A prescribed volume per atom for TiWO4 (Cmmm) and the biaxial strain in the (100) plane required to reach it

It is asked at which biaxial strain in the (100) plane the volume per atom of TiWO4 (Cmmm) reaches 10.66 Å³, within 0.01 Å³. The question is answered by calculations with PBEsol in Quantum ESPRESSO 7.5. The settings open to calculation are restricted to -1.5, -1, -0.5 and 0 %.

The search is begun at -1 %, where 10.57 Å³ is obtained. Because the current result is too low and stretching a crystal usually gives it more volume, the search proceeds to -0.5 %. The value found there is 10.66 Å³. This is within the tolerance, and the search ends.